Among 14 crystals that contain scandium, we calculate the maximum zone-centre phonon frequency without LO shift of one candidate at a time with MACE-MPA-0+D3(BJ) in MACE, looking for one within 30 cm⁻¹ of 712 cm⁻¹. From previous calculations, the candidates have these values of volume per atom:

```
candidate           volume per atom (Å³)
YSc4N5 (R-3m)                      11.86
ScAl2InN4 (P4mm)                   10.38
ScSb3Te5S (R3m)                    29.16
Sc2SiGeO7 (Cm)                     12.13
LaScTa2O8 (Cm)                     13.48
CsScHf2O6 (Amm2)                   14.32
ScAl3O6 (Cm)                       10.12
K2LaScTe4 (C2/m)                   34.43
MgSc2SiO6 (P-6m2)                  10.69
Sc3TaO7 (C222_1)                   11.72
LaScAl2O6 (P4/mmm)                 10.15
GdScO3 (P3m1)                      12.65
ScAlSe3 (P3m1)                     24.08
CaSc2TiO6 (Imm2)                   12.22
```

Previous results give us a rule of thumb for crystals that contain scandium. When their volume per atom is larger, their maximum zone-centre phonon frequency without LO shift is mostly lower, and this guides the choice.

We start with Sc3TaO7, which comes out at 935 cm⁻¹. The value lies above the target. A crystal with a larger volume per atom should help, so CsScHf2O6 (14.32 Å³) is next, giving 768 cm⁻¹. The result is above the target, so we turn to a crystal with a larger volume per atom, namely ScAlSe3 (24.08 Å³), which gives 438 cm⁻¹. After three runs, the search comes up empty. Going by the results so far and the rule that guided the search, the crystal we want should have a volume per atom between 14.32 Å³ and 24.08 Å³, yet none of the remaining candidates falls in that window. The closest result was that of CsScHf2O6, at 768 cm⁻¹.